**Adjusting biaxial strain in the (001) plane to set the c-axis product of resistivity and mean free path of Hf2Au (I4/mmm)**

The aim is to find the biaxial strain in the (001) plane at which the c-axis product of resistivity and mean free path of Hf2Au (I4/mmm) equals 22.95 ×10⁻¹⁶ Ω m² to within 0.30 ×10⁻¹⁶ Ω m². Calculations were performed with PBEsol in the unnamed code. The computed settings are restricted to 0, +0.8, +1.6 and +2.4 %.

At 0 %, the first calculation yields 21.65 ×10⁻¹⁶ Ω m². An end setting was used first and its value is too low. Only one side is left to search, and +1.6 % comes next, with 23.72 ×10⁻¹⁶ Ω m². From a straight line through the previous two runs, the target is expected at about +1.00 %. The next run was therefore made at +0.8 % and gives 22.20 ×10⁻¹⁶ Ω m². The results at the neighbouring settings +0.8 % and +1.6 % enclose the target of 22.95 ×10⁻¹⁶ Ω m², and both miss it by more than the tolerance. The closest value, 22.20 ×10⁻¹⁶ Ω m², belongs to +0.8 %. Linear interpolation places the target near +1.19 %.